## Selecting from crystals that contain oxygen by mean nearest-neighbour distance

One candidate at a time, the mean nearest-neighbour distance of 14 crystals that contain oxygen is calculated with MACE-MPA-0 in MACE until one lies within 0.0300 Å of 2.3054 Å. Each candidate's mean atomic mass, known beforehand, appears in the table below.

```json
[
  {"candidate": "Y2SnPbO6", "structure": "R-3", "mean atomic mass (u)": 59.97},
  {"candidate": "Sr3NiO4", "structure": "Pm-3m", "mean atomic mass (u)": 48.19},
  {"candidate": "CdSiCO", "structure": "P3m1", "mean atomic mass (u)": 42.13},
  {"candidate": "HfSi2GeO8", "structure": "P3", "mean atomic mass (u)": 36.27},
  {"candidate": "Ba2NbPbO6", "structure": "P4/mmm", "mean atomic mass (u)": 67.08},
  {"candidate": "Ba2SrZr3O9", "structure": "P-3m1", "mean atomic mass (u)": 52.00},
  {"candidate": "SrEuTi2O6", "structure": "P4/mmm", "mean atomic mass (u)": 43.13},
  {"candidate": "FeCuP2O7", "structure": "C2", "mean atomic mass (u)": 26.67},
  {"candidate": "GaInCu2O4", "structure": "P-6m2", "mean atomic mass (u)": 46.95},
  {"candidate": "LaLu4Y3O12", "structure": "Pm", "mean atomic mass (u)": 64.87},
  {"candidate": "MgZn3O4", "structure": "Cmc2_1", "mean atomic mass (u)": 35.56},
  {"candidate": "HfTi2GeO8", "structure": "Pmm2", "mean atomic mass (u)": 39.57},
  {"candidate": "RbO", "structure": "Immm", "mean atomic mass (u)": 50.73},
  {"candidate": "Zr2TeSO2", "structure": "P2_1", "mean atomic mass (u)": 62.35}
]
```

For crystals that contain oxygen, earlier results point to a link: a higher mean atomic mass usually comes with a larger mean nearest-neighbour distance. The search uses this as a guide. For CdSiCO, the first candidate, the mean nearest-neighbour distance comes out as 1.9086 Å. Since the result is below the target, the next candidate has a higher mean atomic mass. The choice is Zr2TeSO2 (62.35 u), which gives 2.3099 Å. Thus the crystal being looked for is found after two runs.